Screening crystals that contain germanium by exciton binding energy

To find which of 10 crystals that contain germanium reaches an exciton binding energy of 1.46 eV within 0.04 eV, calculations with HSE06+BSE in VASP are made candidate by candidate. The structures used here had been relaxed beforehand with HSE06.

The table below summarises the refractive index at 589 nm with excitons of the candidates, known from earlier calculations.

\begin{tabular}{lrr}
\hline
candidate & structure & refractive index at 589 nm, with excitons \\
\hline
ZrHfSiGeO8 & I-4m2 & 2.05 \\
GeS2 & I-42d & 2.56 \\
GeO2 & P4\_12\_12 & 1.77 \\
TiZn2GeO6 & R3 & 2.23 \\
GeO2 & I-42d & 1.69 \\
SiGeO4 & I-4 & 1.64 \\
BaGeF6 & R-3m & 1.56 \\
Sc2GeSnO7 & Cm & 1.99 \\
ZrGeO4 & I4\_1/a & 2.19 \\
TiGeO4 & I-4m2 & 2.29 \\
\hline
\end{tabular}

For crystals that contain germanium, earlier results indicate that the exciton binding energy is mostly smaller where the refractive index at 589 nm with excitons is higher. The search uses this as a guide.

First comes TiGeO4, with an exciton binding energy of 0.57 eV. Since the result is too low, the next candidate has a lower refractive index at 589 nm with excitons. This is GeO2 (P4_12_12), at 1.77, and it gives 1.04 eV. Too low a result calls for a lower refractive index at 589 nm with excitons, and BaGeF6, with 1.56, gives 2.27 eV. Taking a straight line through the last two results, a refractive index at 589 nm with excitons of about 1.70 should meet the target. This makes GeO2 (I-42d), at 1.69, the next choice, and it gives 1.33 eV. A straight line through the last two results puts the target at a refractive index at 589 nm with excitons of about 1.67. Of those left, SiGeO4 comes nearest (1.64), and it gives 1.48 eV. The crystal thus meets the target within the tolerance, and the search ended.